Search over thickness of a hydrogen-capped film with (001) faces for the target band gap of Ge (diamond)

At which thickness of a hydrogen-capped film with (001) faces does the band gap of Ge (diamond) come to 1.3 eV, within 0.1 eV? Calculations with r2SCAN+D3(BJ) in GPAW 26.7.0 answer this. Structures: relaxed in advance with PBEsol, not with the method used for these values. Runs are available only at the following settings: 4.3, 8.5, 12.8 and 17.1 Å.

Run 1 at 4.3 Å: 2.6 eV. First run at an extreme setting: value too high. Remaining settings are all on one side. Next run: 12.8 Å, result 1.3 eV. The target of 1.3 eV is met within tolerance, and the search stops here.